**Screening of crystals that contain germanium for a chosen band gap**

The task was to identify, among 11 crystals that contain germanium, a crystal with a band gap of 3.57 eV ± 0.20 eV. I calculated candidates one by one using HSE06 in VASP. The geometries come from a prior relaxation with r2SCAN. I list the candidates with their mean atomic mass, which was available before the search.

```
candidate          mean atomic mass (u)
Cu8Si3Ge (I4mm)                   55.44
Hf2SiGeO8 (I-4)                   48.81
Mg3ZnGe2O8 (R-3m)                 29.40
ZnGeO3 (R3c)                      37.20
Zr2HfGeO8 (C222)                  46.80
ZrGe5Pb4 (I-4)                   128.32
Si3Ge3PbC (P3m1)                  65.17
Mg2GeSnO6 (Cc)                    33.59
Zr2HfGeO8 (Cm)                    46.80
ZnGeAs2 (R3m)                     71.96
SiGeO4 (P321)                     27.45
```

I guide the choice by a trend seen in earlier results for crystals that contain germanium: those with a higher mean atomic mass mostly have a smaller band gap. I began with ZrGe5Pb4, whose band gap I calculated as 0.60 eV. Since the value falls short of the target, I took ZnGeAs2, whose mean atomic mass is lower at 71.96 u. The result was 0.00 eV. The result for ZnGeAs2 moved away from the target, against the rule of thumb, so mean atomic mass alone does not settle the matter. I continued the search. Since the value falls short of the target, I took Mg2GeSnO6, whose mean atomic mass is lower at 33.59 u. The result was 3.84 eV. By a linear estimate from the last two results, the target corresponds to a mean atomic mass near 36.29 u. The closest candidate left is ZnGeO3, at 37.20 u. It gave 3.63 eV. With this result inside the tolerance, I have found the crystal, after four runs.